**Search over pressure for the volume per atom of TiWO5 (Pm)**

Sought: the pressure that gives TiWO5 (Pm) a volume per atom of 12.10 Å³ ± 0.03 Å³. Method: MACE-MPA-0. Program: MACE 0.3.16. Calculations are available only at 0, 2.5, 5 and 7.5 GPa.

The first run, at 0 GPa, gives 12.48 Å³. It is known that pressure lowers the volume per atom. As the value so far is too high, the search continued with 2.5 GPa. The result was 12.27 Å³. A straight line through the last two results puts the target near 4.5 GPa. At 5 GPa, the nearest setting available, the value is 12.08 Å³. This satisfies the tolerance for the target value 12.10 Å³, and the search ends after three runs.